## Adjusting pressure to reach a target minimum direct gap for ScNbO4 (P-4m2)

Using VASP with G0W0@PBE, we determined which pressure brings the minimum direct gap of ScNbO4 (P-4m2) to 3.41 eV, allowing a deviation of 0.01 eV. Prior to these calculations, the geometries were optimised with PBEsol. Runs are available at 0, 3, 6 and 9 GPa and at no other settings.

Starting at 0 GPa, we obtain 3.32 eV. Since the first run was made at an extreme setting and the value obtained was too low, the remaining settings all lie on one side. Of these, 3 GPa is the next, and it gives 3.36 eV. A linear estimate based on the last two points places the target near 6.8 GPa. We therefore ran at 6 GPa, the closest setting available, and obtained 3.38 eV. A straight line through the last two runs reaches the target at about 10.5 GPa. The nearest available setting is 9 GPa, which gives 3.41 eV. This meets the target within the tolerance, and the search is therefore complete.

The following table gives every run mentioned above, in the sequence in which the runs were carried out.

```
pressure (GPa)  minimum direct gap (eV)
0                                  3.32
3                                  3.36
6                                  3.38
9                                  3.41
```